The maximum zone-centre phonon frequency without LO shift of C (diamond) is to reach 1303.09 cm⁻¹ within 4.00 cm⁻¹. The biaxial strain in the (001) plane needed is found by calculations with LDA in SIESTA 5.4.2. Calculations can be run at -2, -1, 0, +1 and +2 % and at no other settings.

First run at +1 % gives 1318.35 cm⁻¹.
The result is too high, but a single run does not give the direction. At 0 %: 1334.11 cm⁻¹.
A straight line through the last two results points to about +2.0 %. The nearest setting, +2 %, gives 1302.58 cm⁻¹.
The search is complete after three runs, as this result lies within tolerance.